This entry seeks a crystal with a Young's modulus of 25 GPa, within 2 GPa, among 16 crystals of space group Imm2 that contain arsenic. Each candidate is calculated in turn with PBE, using VASP. The table below lists the mean nearest-neighbour distance for each candidate, taken from earlier calculations.

| candidate | mean nearest-neighbour distance (Å) |
|---|---|
| Cs3Rb2Ca2As3 | 3.47 |
| In3SbAsP | 2.68 |
| Ga5Sb2As2P | 2.49 |
| Al3Ga2Sb4As | 2.64 |
| Ga2InAsP2 | 2.45 |
| Nb2AsP | 2.57 |
| Ga3SbAsP | 2.49 |
| AlGa4SbAs4 | 2.52 |
| GaIn4As5 | 2.60 |
| Al2GaAs3 | 2.48 |
| Al3AsP2 | 2.40 |
| AlGa2Sb2As | 2.60 |
| Al3SbAsP | 2.49 |
| Ga2InAs2P | 2.45 |
| Al3SbAs2 | 2.52 |
| Al5SbAs3P | 2.49 |

Within crystals of space group Imm2 that contain arsenic, earlier work shows that a lower Young's modulus is mostly found together with a larger mean nearest-neighbour distance, and candidates are chosen accordingly.

For Nb2AsP, the first candidate, the Young's modulus comes out at 254 GPa.

The result exceeds the target. The next candidate is therefore Cs3Rb2Ca2As3, whose mean nearest-neighbour distance is larger at 3.47 Å, and it yields 25 GPa.

The result falls within the tolerance of the target, so this is the crystal being sought.